### ReWS4 (P2_1/m): finding the pressure that gives the wanted volume per atom

Target: a volume per atom of 18.4 Å³ for ReWS4 (P2_1/m), within 0.1 Å³. To get there, the pressure is changed and each run is calculated in VASP 6.6.1 with rev-vdW-DF2. Runs can be done only at 0, 1, 2 and 3 GPa.

Run 1, at 2 GPa, yields 17.6 Å³. So far the value is too low. Known from physics: pressure lowers the volume per atom. Next run uses 0 GPa and gives 18.3 Å³. Target reached, and the search ends after two runs.